Target: a minimum direct gap of 2.693 eV for SiC (zinc blende), within 0.060 eV. The thickness of a hydrogen-capped film with (110) faces is varied in HSE06@PBE runs with GPAW. The geometries used here were relaxed with PBE beforehand. The only available settings are 4.6, 7.7, 10.8 and 13.9 Å.

A first run at 4.6 Å yields 3.876 eV. Because the first run already sits at the end of the available range and its result is too high, the search continues on the one remaining side with 10.8 Å, which yields 2.859 eV. The last step went the right way but not far enough, so the next run goes further, to 13.9 Å: 2.697 eV. This meets the target of 2.693 eV within tolerance, and no further runs are needed.